# Setting the band gap of Rb2TiCu2S4 (P4_2/mcm) by adjusting the biaxial strain in the (001) plane

At which biaxial strain in the (001) plane does the band gap of Rb2TiCu2S4 (P4_2/mcm) reach 1.88 eV, within 0.01 eV? Calculations with r2SCAN in GPAW answer this. Runs are possible at -0.5, 0, +0.5 and +1 % and at no other setting.

We start at -0.5 %. The result is 1.82 eV.

Next comes 0 %, which gives 1.85 eV. It is chosen because the first run, made at the extreme setting, gave a value that was too low, so only settings on the opposite side are left to try.

The linear estimate from the last two runs is about +0.50 %. The closest setting we can use is +0.5 %, and there the result is 1.88 eV.

This is within the tolerance of the target, so the search ends here.